# Search over thickness of a film with (11-20) faces for a target mean nearest-neighbour distance in ZnSiN2 (R3m)

For ZnSiN2 (R3m), we searched for the thickness of a film with (11-20) faces at which the mean nearest-neighbour distance equals 1.744 Å to within 0.001 Å, using PET-OMAD-S as implemented in UPET. Runs could be performed only at 4.6, 6.1, 7.6 and 9.2 Å.

At 9.2 Å, the first calculation yields 1.761 Å. Because the first run was made at an extreme setting and its value came out too high, the search can move in one direction only. With 6.1 Å, the result is 1.749 Å.

This moved toward the target but fell short of it. Going further, to 4.6 Å, gives 1.744 Å. With this, the target of 1.744 Å is met within the tolerance, and the search is finished after three runs.